On the biaxial strain in the (001) plane required for a given band gap of KLi3GeO4 (P-1)

At which biaxial strain in the (001) plane does the band gap of KLi3GeO4 (P-1) come to 3.70 eV, within 0.01 eV? Calculations with PBEsol, carried out in Quantum ESPRESSO, are used to answer this. Only the settings -1.5, -1, -0.5 and 0 % are available for the runs.

The initial calculation at -1 % yields 3.67 eV.

The value is too low, but the direction in which to move is not yet known. A second run is therefore made at -0.5 %, giving 3.64 eV.

A linear estimate from the last two results places the target at about -1.50 %. The closest setting available, -1.5 %, gives 3.69 eV.

The result agrees with the target of 3.70 eV within the tolerance, so the search is complete after three runs.